**Finding the share of Zn replaced by Cd at which ZnSe (P6_222) reaches a target density**

Calculations at the optPBE-vdW level in VASP 6.6.1 were used to locate the share of Zn replaced by Cd at which ZnSe (P6_222) attains a density of 5.700 g/cm³, to within 0.020 g/cm³. Runs can be carried out only at 0, 33.3, 66.7, 83.3 and 100 %, with no intermediate settings.

The first run, at 100 %, gives 5.923 g/cm³. With the first run placed at one end of the range of settings and its result too high, all remaining candidates lie on a single side. Among them, 66.7 % comes next, and it gives 5.835 g/cm³. From a straight line through the last two points, the target should lie at roughly 16 %. The run at 0 %, the nearest setting available, yields 5.518 g/cm³. The linear estimate based on the last two runs is about 38 %, and the closest setting that can be used, 33.3 %, gives 5.697 g/cm³. Since this is within the tolerance, the search is complete after four runs.